The question is which of 12 crystals of four elements reaches a volume per atom of 31.3 Å³, with a tolerance of 0.6 Å³. Candidates are calculated individually with PBE in the unnamed code.

The candidates and their known mean atomic mass are as follows.

```
candidate    structure  mean atomic mass (u)
Sr4NbSbS8         C2/m                  58.7
ZrTi3VN5          I4mm                  35.6
Ba2ZnMoO6        Fm-3m                  53.2
Sr6GaBiO2       P4/mmm                  83.6
LaNi2SiPb         I4mm                  98.3
GaIn3Sb2As2       Fmm2                 100.9
KHf2TiO6         Fm-3m                  54.0
TiIn2MoO6       P4/mmm                  46.9
ZnCrAlS4          Imma                  38.9
GaIn3As2P2         R3m                  78.2
NaInSnO4        Pmc2_1                  45.8
ZrHfCN            Pmm2                  73.9
```

In earlier results for crystals of four elements, the mean atomic mass and the volume per atom mostly rise together: a higher mean atomic mass comes with a larger volume per atom. This is used to select candidates.

For the first candidate, LaNi2SiPb, the volume per atom comes out as 19.5 Å³.

Below target. Next is GaIn3Sb2As2, chosen for its higher mean atomic mass (100.9 u), with the result 31.3 Å³.

The result matches the target of 31.3 Å³ within the tolerance, so this crystal is the one sought.